Finding a crystal with a set electron affinity among films with (010) faces

Among 17 films with (010) faces, I am looking for one with an electron affinity of 2.467 eV, within 0.090 eV. I calculate the electron affinity one candidate at a time with PBEsol in GPAW 26.7.0. I start from earlier calculations, which give the band gap for every candidate:

```
candidate         crystal structure                   film  band gap (eV)
Si2Ge(010)                     Imma       11.7 Å, H-capped           0.77
BaSbBr(010)                    Fdd2                 10.2 Å           0.44
Ge2BiSbTe5(010)                  Cm                 12.1 Å           0.50
Sc2TiSiO7(010)                   Cm                 13.0 Å           3.81
PbCO3(010)                        –  8 Å, O at the surface           3.54
HfO2(010)                  P2_12_12                  7.7 Å           2.08
ZnCd3Se3S(010)                   Cm                  4.2 Å           2.32
Hf3SiO8(010)                   Cmmm                  9.9 Å           2.12
Sc2GeTe2Se2(010)               Imm2                  8.6 Å           0.54
Zn2BeSeS2(010)                 Imm2                 22.2 Å           2.57
NaLiY2Se4(010)                 C2/m                  4.1 Å           2.73
ZnSiN2(010)                  Pna2_1                  9.4 Å           2.53
Nb2Te3(010)                    C2/m                  3.6 Å           0.17
AuBiO3(010)                    Ama2                  6.6 Å           1.09
SnS(010)                       Pnma                  4.0 Å           1.18
Sb4AsPS4(010)                    Cm                  5.9 Å           0.49
BaHfAg2O4(010)                 C2/m                  6.8 Å           2.16
```

I used a trend from earlier results for films with (010) faces. Those with a larger band gap mostly have a smaller electron affinity.

The first calculation, for Ge2BiSbTe5(010), gives 4.104 eV. Above target, so the next candidate is NaLiY2Se4(010), with a larger band gap of 2.73 eV. It gives 2.804 eV. From a linear estimate over the last two runs, the band gap should be about 3.31 eV. The closest remaining candidate is PbCO3(010) at 3.54 eV, which gives 3.318 eV. The rule of thumb failed for PbCO3(010), whose result moved away from the target. The band gap alone does not settle it, so the search continues. Since the result is too high, I moved to Sc2TiSiO7(010), whose band gap is larger at 3.81 eV. The result is 2.478 eV. With this result, I have found the crystal I was looking for, after four runs.